### Searching among crystals that contain molybdenum for a given formation energy

The goal is a formation energy of -1.6985 eV/atom, to within 0.0700 eV/atom, among 11 crystals that contain molybdenum. Candidates are calculated one after another with r2SCAN in VASP 6.6.1.

For every candidate, the mean nearest-neighbour distance is already available from previous calculations and is listed below.

```
candidate,structure,mean nearest-neighbour distance (Å)
Cu5Mo,P6_322,2.563
Mo2Si3Ge,Aem2,2.591
Ni2MoSi3,R3m,2.319
Ti5MoN6,C2/m,2.097
TiMoGe,R3m,2.578
TiMoP2,Imm2,2.461
W3MoSi7Ge,Amm2,2.590
Ta2VMoC4,C2/m,2.163
W3MoSi7Ge,Pm,2.586
HfMoO5,Pm,1.877
NiMoGe4,R-3m,2.470
```

Among crystals that contain molybdenum, a larger mean nearest-neighbour distance has mostly gone with a higher formation energy in earlier results, and the search uses this. W3MoSi7Ge (Pm) comes first and gives -0.2805 eV/atom. The value exceeds the target, so the next candidate has a smaller mean nearest-neighbour distance. Ta2VMoC4, at 2.163 Å, gives -0.4753 eV/atom. Above the target. Next is HfMoO5, whose mean nearest-neighbour distance is smaller at 1.877 Å, with a result of -2.7312 eV/atom. The result is below the target. We move to a larger mean nearest-neighbour distance and take Ti5MoN6 (2.097 Å), which gives -1.7018 eV/atom. The crystal fits the target -1.6985 eV/atom. The search is finished.